One candidate at a time, the Young's modulus of 11 crystals of space group Im-3m that contain ruthenium is calculated with PBEsol in VASP until one comes to 329.2 GPa, within 7.0 GPa. The table lists the volume per atom of every candidate, taken from earlier calculations.

```
candidate  volume per atom (Å³)
RuOs3Si4                  12.61
Al4Co3Ru                  11.80
Al4Ru3Os                  13.25
Sc4Al3Ru                  18.02
Sc3TiRu4                  15.39
Sc4Cu3Ru                  16.36
AlRu4Si3                  12.42
Al4RuOs3                  13.38
Ti4Be3Ru                  13.01
Al4Ni3Ru                  12.14
Ru3OsSi4                  12.43
```

Earlier results for crystals of space group Im-3m that contain ruthenium show that those with a larger volume per atom mostly have a lower Young's modulus. This guides the choice.

1. The first candidate is AlRu4Si3, with a calculated Young's modulus of 321.0 GPa.
2. Too low. The next choice is Al4Ni3Ru, whose volume per atom is smaller at 12.14 Å³. It yields 209.5 GPa.
3. The result for Al4Ni3Ru moved away from the target, against the rule of thumb. Volume per atom alone does not decide the outcome. The search continues. To bring the value up, Al4Co3Ru is taken next, with a smaller volume per atom of 11.80 Å³. It gives 325.2 GPa.

The target value 329.2 GPa is met by this crystal, and the search stops.